Screening crystals that contain hafnium for a target mean nearest-neighbour distance

We search 11 crystals that contain hafnium for a mean nearest-neighbour distance of 2.54 Å. The tolerance is 0.01 Å. Candidates are calculated one after the other with PBE+D3(BJ) in VASP 6.6.1. The known mean atomic masses of the candidates are as follows.

| candidate | structure | mean atomic mass (u) |
|---|---|---|
| HfSe2 | fluorite | 112.14 |
| ZrHfSn2Se4S4 | C2/m | 79.27 |
| Hf2Te2SeS | Pm | 120.54 |
| Hf2I3Br3 | Pm | 122.17 |
| HfTiN2Cl2 | P2_1/m | 54.21 |
| HfMoS4 | R3m | 67.11 |
| HfW2S6 | P3m1 | 82.06 |
| ZrHfS4 | P-6m2 | 66.33 |
| Hf2TeSe2S | Pm | 112.43 |
| HfWSe2S2 | P-6m2 | 97.40 |
| ZrHf2S6 | P-31m | 71.17 |

The choice follows a trend from earlier results for crystals that contain hafnium: where the mean atomic mass is higher, the mean nearest-neighbour distance is mostly larger.

First, ZrHfSn2Se4S4: the mean nearest-neighbour distance is 2.61 Å.

Too high, so a crystal with a lower mean atomic mass is tried: HfMoS4, at 67.11 u, which gives 2.47 Å.

A straight line through the last two results puts the target at a mean atomic mass of about 73.19 u. Of the remaining candidates, ZrHf2S6 comes nearest, at 71.17 u. It gives 2.54 Å.

The tolerance is met. The search is complete after three runs.